Calculations with PBE in GPAW 26.7.0 are used to find the biaxial strain in the (001) plane at which PbTe (rock salt) has a minimum direct gap of 0.830 eV, to within 0.005 eV. No settings other than -1.5, 0, +1.5 and +3 % were considered in the runs.

Starting at 0 %, a value of 0.781 eV is obtained.

The value falls short of the target, but the direction of change cannot be told from a single run. A further run at +3 % gives 0.833 eV.

This is within the tolerance, and the search is ended.

For exactly 0.830 eV, interpolation between the runs suggests a setting of about +2.83 %.